This section finds the biaxial strain in the (11-20) plane at which the in-plane stress of AgPd (P3m1) comes to 3.694 GPa, within 0.500 GPa, using calculations with AM05 in SIESTA. Calculations are available only at -2.4, -1.2, +1.2 and +2.4 %.

At -2.4 %, the first calculation gives -4.746 GPa.

The value found up to this point is too low. More stretching needs more tensile stress, so the search moves to +1.2 %, where the result is 2.746 GPa.

Going further in the same direction, the next run is at +2.4 %, which gives 5.430 GPa.

Neither +1.2 % nor +2.4 % gives a result within the tolerance, even though they are neighbours and the target of 3.694 GPa lies between their results. The closer one is +1.2 %, at 2.746 GPa. A straight-line estimate puts the target at about +1.6 %.